## Point defects in crystals that contain magnesium screened for a given maximum gap near the Fermi level

The task was to find which of 12 point defects in crystals that contain magnesium had a maximum gap near the Fermi level of 0.9 eV, within 0.1 eV. The maximum gap near the Fermi level was calculated with PBE in SIESTA for one candidate at a time. The distance to the site's neighbours of each candidate was already known from earlier calculations and is listed below.

| candidate | crystal structure | defect | mean distance to neighbours (Å) |
|---|---|---|---|
| MgZn4Se2S3 | R3m | 11.1% Cl | 2.67 |
| KMgF3 | cubic perovskite | 12.5% Bi | 2.31 |
| Mg4SiGeO8 | P3m1 | Sb-doped, cell of 28 atoms | 2.38 |
| MgPbSeS | R3m | P-doped, cell of 28 atoms | 2.75 |
| BaMg2Bi2 | P-3m1 | 16.7% Sn | 2.94 |
| Mg2SiSnN4 | I-4 | 25% S | 2.33 |
| SrMg2Bi2 | P-3m1 | 16.7% Sn | 2.92 |
| MgO | wurtzite | Ga-doped, cell of 36 atoms | 1.96 |
| NaLaMg4Bi4 | P2/m | 12.5% Te | 3.20 |
| MgZnO2 | P3m1 | 12.5% Ga | 1.94 |
| MgZnSe2 | P6_3mc | 25% Cu | 2.47 |
| Mg2PBr | Cm | 11.1% Se, −3% biaxial strain in the (11-20) plane | 2.62 |

We used a trend seen in earlier results for point defects in crystals that contain magnesium: a larger distance to the site's neighbours mostly went with a smaller maximum gap near the Fermi level.

The search began with NaLaMg4Bi4 with 12.5% Te. Its maximum gap near the Fermi level was calculated as 0.5 eV. That was too low, so a crystal with a smaller distance to the site's neighbours came next: BaMg2Bi2 with 16.7% Sn, whose distance to the site's neighbours was 2.94 Å. It gave 0.5 eV. The value fell short of the target, so the search turned to a crystal with a smaller distance to the site's neighbours, SrMg2Bi2 with 16.7% Sn at 2.92 Å. The result was 0.5 eV. Because the last result was too low, P-doped MgPbSeS, with a smaller distance to the site's neighbours of 2.75 Å, was calculated next and gave 0.9 eV. That result matched 0.9 eV within the tolerance, so the search stopped after four runs.